The search covered 15 crystals that contain sulfur, and the aim was an effective electron mass of 0.16 mₑ, within 0.03 mₑ. The effective electron mass was obtained for each candidate in turn with PBEsol in GPAW 26.7.0.

Values of the band gap, known for each candidate from earlier work, are given in the table below.

```
candidate      structure  band gap (eV)
ZnHgSiSe2S2           C2           1.02
Na6LiAuS4           C2/m           2.40
RbCuS2              Cmcm           0.84
CdHgS2            Pmc2_1           0.30
SrWS4             I4_1/a           1.07
Zn3TeSeS            Imm2           1.07
ScAgS2               R3m           1.00
Sr4Cu4Se2SOF4       I4mm           0.76
ScCd2CuS4          I-42m           1.38
Zr3HfS8             Pmm2           0.74
Tl4Au6S5            P31m           0.71
GaCd2CuS4          I-42m           0.59
Cd6SeS5             P31m           0.96
MgPbS2              R-3m           0.69
AlGaAg2S4           Aem2           0.40
```

For crystals that contain sulfur, earlier work had found that the effective electron mass tended to be larger when the band gap was larger. This served as a guide in choosing candidates.

The first candidate was Sr4Cu4Se2SOF4, whose effective electron mass came out at 0.30 mₑ.

Too high a value led to AlGaAg2S4, whose band gap of 0.40 eV was smaller. The calculation gave 0.15 mₑ.

The crystal examined last was accordingly the one being looked for.